I have 11 crystals of space group Fm-3m to choose from and want one with a maximum zone-centre phonon frequency without LO shift of 541.38 cm⁻¹, within 20.00 cm⁻¹. The maximum zone-centre phonon frequency without LO shift is calculated with PET-OMAD-S in UPET, candidate by candidate. Earlier calculations give the volume per atom of each candidate, listed in the table below.

```
candidate  volume per atom (Å³)
MgAg6Cl8                   21.3
Sr6TiO8                    16.4
Na6CdI8                    34.8
Sr6HfO8                    17.0
K2TlBiCl6                  35.6
Li3Pb                      18.1
Cs3LuBr6                   43.6
Cs2TeCl6                   31.6
Rb2NaRhF6                  15.3
Li3Zn                      15.8
Sr6ZrO8                    17.0
```

Earlier results on crystals of space group Fm-3m link a larger volume per atom to a lower maximum zone-centre phonon frequency without LO shift in most cases, and I rely on that when picking candidates. First I calculate Cs2TeCl6, which gives 278.94 cm⁻¹. Too low, so the next candidate should have a smaller volume per atom. I pick Rb2NaRhF6, with 15.3 Å³, which gives 536.78 cm⁻¹. This candidate is the one I wanted, found after two runs.